**The mean nearest-neighbour distance of W4SeS7 (R3m) as a function of biaxial strain in the (0001) plane**

The question here is which biaxial strain in the (0001) plane gives W4SeS7 (R3m) a mean nearest-neighbour distance of 2.4187 Å, within 0.0006 Å, and we settled it with GFN1-xTB calculations in tblite 0.8.0. Calculations are available only at -1, -0.5, 0, +0.5 and +1 %, so the answer is limited to these settings.

The first run, at 0 %, gives 2.4249 Å. The value so far is too high, and since stretching a crystal usually moves its atoms apart, the next run moved to −0.5 %, which gave 2.4218 Å.

From a straight line through the two latest points, the target should lie at about −1.00 %. The closest setting, −1 %, gives 2.4188 Å. With this the target of 2.4187 Å is met within the tolerance, and the search is complete.